### Which of the calcium-doped crystals has the desired change in volume per atom

Which of 9 calcium-doped crystals has a change in volume per atom of 1.429 %, within 0.200 %? To answer this, PBEsol calculations are run in VASP on one candidate after another.

The distance to the site's neighbours of each candidate, known from earlier calculations, is listed in the table below.

```
candidate      crystal structure                      defect  mean distance to neighbours (Å)
YSc5N6                     P-3m1  Ca-doped, cell of 36 atoms                             2.38
LaNbO4                      C2/c  Ca-doped, cell of 24 atoms                             2.46
LaPd2Sb2                  P4/nmm  Ca-doped, cell of 30 atoms                             3.55
NaMo3Se3                  P6_3/m  Ca-doped, cell of 28 atoms                             3.28
InSb                 zinc blende  Ca-doped, cell of 32 atoms                             3.01
CsKH2F4                     I422  Ca-doped, cell of 32 atoms                             2.40
Cu2ZnSnS4                  I-42m  Ca-doped, cell of 32 atoms                             2.63
KNiPS4                  P4_2/mnm  Ca-doped, cell of 28 atoms                             3.05
Cu10Hg2Sb4S13              I-42m  Ca-doped, cell of 29 atoms                             2.72
```

Among calcium-doped crystals, earlier results show that those with a larger distance to the site's neighbours mostly have a smaller change in volume per atom. This trend guided the choice of candidates.

The search begins with Ca-doped LaNbO4, for which the calculation gives −1.517 %. The value falls short of the target, and the search therefore moves to a smaller distance to the site's neighbours. For Ca-doped YSc5N6, with a distance to the site's neighbours of 2.38 Å, the result is 1.500 %. The result agrees with the target of 1.429 % within the tolerance, and the search among the crystals ends here.